The question is which of 12 crystals of space group Pm has a transverse speed of sound of 3.018 km/s, to within 0.080 km/s. We answer it with PET-OMAD-S calculations in UPET 0.3.1, one candidate at a time.

For each candidate, the mean nearest-neighbour distance is known from earlier calculations and appears in the table below.

| candidate | mean nearest-neighbour distance (Å) |
|---|---|
| ZrTa3Si4 | 2.53 |
| Pb6Te2Se3S | 3.05 |
| HfPt3Si4 | 2.48 |
| HfTi2VSi8 | 2.49 |
| Zn2Pb2Te3S | 2.64 |
| HfNb3Si4 | 2.53 |
| Zn4TeSeS2 | 2.37 |
| ZrHf3Ti2N6 | 2.18 |
| GaIn3SbN3 | 2.16 |
| Mg6Te3Se2S | 2.59 |
| Al4SbAs2P | 2.45 |
| Hf2Si3GeN8 | 1.80 |

In earlier results for crystals of space group Pm, the transverse speed of sound is mostly lower where the mean nearest-neighbour distance is larger. This guides which candidate we examine next. The search begins with ZrHf3Ti2N6, which yields 3.759 km/s. To bring the value down, we select Al4SbAs2P, whose mean nearest-neighbour distance of 2.45 Å is larger, and obtain 3.046 km/s. The result identifies this crystal as the one sought.